### Adjusting the share of Zr replaced by Hf to set the lattice parameter a of ZrN (NiAs type)

We look for the share of Zr replaced by Hf that brings the lattice parameter a of ZrN (NiAs type) to 3.1628 Å, with a tolerance of 0.0005 Å. The calculations use PBEsol as implemented in Quantum ESPRESSO 7.5. Runs are only possible at the following settings: 0, 5.56, 12.5 and 25 %.

The first run, at 25 %, gives 3.1528 Å. With the first run already at an end of the range and its value too low, there was just one direction left to go. Moving that way to 5.56 % gave 3.1588 Å.

We are heading in the right direction but are not there yet. A run at 0 %, further along, gives 3.1630 Å. This meets the tolerance, and the search ends here, having taken three runs in total.